Among 10 crystals of three elements, we search for one whose elastic constant C44 equals 103.6 GPa to within 2.0 GPa. Each candidate is calculated in turn with EAM in LAMMPS.

Earlier calculations give the volume per atom of each candidate, as listed in the following table.

| candidate | structure | volume per atom (Å³) |
|---|---|---|
| FeCo2Pt3 | P4/mmm | 12.86 |
| Fe3Co10Pt | P3m1 | 11.44 |
| Fe2Co3Cu3 | P4mm | 11.61 |
| CoNiCu | I4mm | 11.27 |
| CoNi2Pt | R3m | 11.91 |
| Al2Cu3Ag | P3m1 | 14.54 |
| FePd2Pt | Heusler | 13.69 |
| Fe5Co2Ni3 | P4/mmm | 11.36 |
| CoCu3Pt2 | P3m1 | 12.44 |
| CoCu2Pt | P4mm | 12.14 |

For crystals of three elements, earlier results indicate that the elastic constant C44 is mostly lower where the volume per atom is larger. This relation helps in choosing which candidate to try. We begin with CoNi2Pt, for which the calculation gives 57.2 GPa. As the value is too low, the next candidate should have a smaller volume per atom. For CoNiCu, with 11.27 Å³, the calculation gives 104.3 GPa. That crystal meets the target within the tolerance, so the search concludes here, having taken two runs.